This memo records a search for the biaxial strain in the (0001) plane at which WMoS4 (P-6m2) reaches a maximum zone-centre phonon frequency without LO shift of 478 cm⁻¹, give or take 1 cm⁻¹. All runs use PBE+D3(BJ) in VASP. Runs are available only at -3, -1.5, 0, +1.5 and +3 %.

At 0 % the result is 467 cm⁻¹. The value is below the target. With only one point I cannot tell which way to move, so I ran a second calculation at -3 %, which gives 478 cm⁻¹. This is close enough to the target of 478 cm⁻¹, and the search ends after two runs.